At which biaxial strain in the plane normal to [001] does the energy above the undeformed crystal of C (diamond) reach 29 meV/atom, within 2 meV/atom? We answer this with calculations using r2SCAN in the unnamed plane-wave code. The available settings are -3, -2.5, -2, -1.5, -1 and -0.5 %. Values between them cannot be run.

The first run, at -3 %, gives 41 meV/atom. The next run uses -2 % and gives 18 meV/atom. This choice follows from two facts: the value so far is too high, and the energy rises as the crystal is deformed further. Since the target falls between the values at -3 % and -2 %, we try -2.5 %, between these two settings. The result is 28 meV/atom. The target is reached at -2.5 %, where the result is 28 meV/atom. This required three runs.

The runs described in this section appear in the table below, in the order in which they were carried out.

```
strain (%)  energy above the undeformed crystal (meV/atom)
-3                                                      41
-2                                                      18
-2.5                                                    28
```